Calculations with PET-OMAD-S in UPET were used to find at which share of Y replaced by Lu the longitudinal speed of sound of NaYS2 (R-3m) came to 4.29 km/s, within 0.09 km/s. The runs were restricted to the following settings: 0, 33.3, 66.7 and 100 %.

The run at 66.7 % came first and gave 4.11 km/s. Because the value was too low and the direction of change was not yet known, 33.3 % was tried next, with a result of 4.56 km/s. No setting met the tolerance. The target of 4.29 km/s fell between the results for the neighbouring settings 33.3 % and 66.7 %, yet both missed it. 66.7 % came closest, at 4.11 km/s. Linear interpolation between the two placed the target at about 53 %.